For SiGe6Sn5 (P3m1), the biaxial strain in the (11-20) plane giving a mean nearest-neighbour distance of 2.4925 Å within 0.0020 Å is located with PBEsol calculations in GPAW. Computations were restricted to -3, -2, -1 and 0 %.

The first run, at 0 %, gives 2.5340 Å. As stretching a crystal usually moves its atoms apart and the result so far is too high, the search moves to -1 %, giving 2.5204 Å. A linear estimate from the last two runs puts the target at about -3.1 %. The nearest setting available is -3 %, which gives 2.4937 Å. The result matches the target of 2.4925 Å within tolerance, and no further runs are needed.